We search for the biaxial strain in the (0001) plane that sets the density of Mg3Au (P6_3/mmc) to 5.61 g/cm³ within 0.01 g/cm³. Each run uses PBE in GPAW. Calculations are available only at -1.6, -0.8, 0, +0.8 and +1.6 %.

At +1.6 %, the first calculation yields 5.33 g/cm³.

The current result is too low. It is known that stretching a crystal usually lowers its density. This points to +0.8 %, which yields 5.41 g/cm³.

The direction is correct and the distance is not yet sufficient. A run at 0 % returns 5.48 g/cm³.

The last two runs define a straight line. This line meets the target at about -1.49 %. We use -1.6 %, the nearest available setting, and obtain 5.61 g/cm³.

The search is complete after four runs, as this result lies within the tolerance.